# Which of the crystals that contain tin has the wanted minimum direct gap

We have 14 crystals that contain tin and want one whose minimum direct gap is 2.037 eV, plus or minus 0.100 eV. One candidate at a time, we calculate it with mBJ in VASP 6.6.1. Just so it's clear, the relaxation of the structures was done earlier, with r2SCAN.

Here's the mean atomic mass of each candidate, known before we start.

| candidate | structure | mean atomic mass (u) |
|---|---|---|
| Si3Sn3N8 | R3 | 39 |
| MgSnS3 | Cm | 48 |
| Sr2SnPbO6 | Fm-3m | 60 |
| Ca2TiSnO6 | P4/mmm | 34 |
| ZrTiSn2O6 | P4mm | 47 |
| Si4GeSnN8 | Pm | 30 |
| HfSn2Pb3O9 | Cmmm | 79 |
| SnSe2 | I-42d | 92 |
| Tl2SnPbF6 | P4/mmm | 85 |
| Tl2SnI6 | Fm-3m | 143 |
| Sn7Te3Se3S | Cm | 106 |
| NbAlSn2O6 | Amm2 | 45 |
| Ba3Ti2SnO9 | Cmmm | 51 |
| WSnO5 | Cm | 55 |

We can lean on what is known for crystals that contain tin. There, those with a higher mean atomic mass have mostly shown a smaller minimum direct gap, and this guides the choice.

The first candidate is HfSn2Pb3O9, which gives 3.770 eV. Too high. We go to a higher mean atomic mass and take Sn7Te3Se3S, whose mean atomic mass is 106 u. That gives 0.197 eV. The linear estimate says a mean atomic mass of about 92 u. The best match left is SnSe2, with 92 u, and it comes out at 2.066 eV. Since the result is within the tolerance of the target value, this is the crystal we wanted.